The aim was to find the pressure that brings the lattice parameter c of ZnGeN2 (P-6m2) to 5.37 Å, within a tolerance of 0.01 Å, on the basis of PBE+D3(BJ) calculations carried out in VASP. Runs can be carried out only at 0, 1.5, 3 and 6 GPa, with no intermediate settings.

The search starts at 0 GPa with a result of 5.64 Å. It is known that pressure usually shortens the lattice parameters. As the value reached so far is too high, the search moves to the side this points to, where 3 GPa gives 5.48 Å.

The linear estimate based on the last two runs is about 5.1 GPa, and the closest setting that can be used, 6 GPa, gives 5.37 Å. The result lies close enough to 5.37 Å to fall within the tolerance, and no further runs are needed.